Which of 10 crystals that contain potassium has a minimum direct gap of 3.68 eV, within 0.09 eV? We calculate the minimum direct gap one candidate at a time with rev-vdW-DF2 in VASP. The calculations start from structures already relaxed with PBE.

The mean atomic mass is known beforehand for every candidate, as the table shows.

\begin{tabular}{lrr}
\hline
candidate & structure & mean atomic mass (u) \\
\hline
RbKLa2S4 & C2/m & 66.33 \\
K2CO3 & C2/c & 23.03 \\
KScCd2F8 & Cm & 38.40 \\
KSbO3 & R-3 & 41.77 \\
RbK3Te4Se & R3m & 88.01 \\
RbK3SeS4 & R3m & 45.55 \\
RbKLa2Se4 & C2/m & 89.78 \\
K2GeO3 & C2/c & 33.14 \\
RbK3SeO4 & R3m & 38.41 \\
K2SiO3 & C2/c & 25.71 \\
\hline
\end{tabular}

We let earlier results guide the choice: for crystals that contain potassium, the minimum direct gap is mostly smaller where the mean atomic mass is higher.

RbKLa2Se4 comes first. Its minimum direct gap is 2.36 eV.

The result falls short of the target. Next comes RbK3SeS4, whose mean atomic mass is lower at 45.55 u, and it yields 1.35 eV.

The rule of thumb fails for RbK3SeS4: its result moves away from the target. The mean atomic mass is not all that counts, and the search continues. We need a lower mean atomic mass and take K2CO3, with 23.03 u. It returns 3.62 eV.

The answer is K2CO3: its value of 3.62 eV meets the target of 3.68 eV after three runs.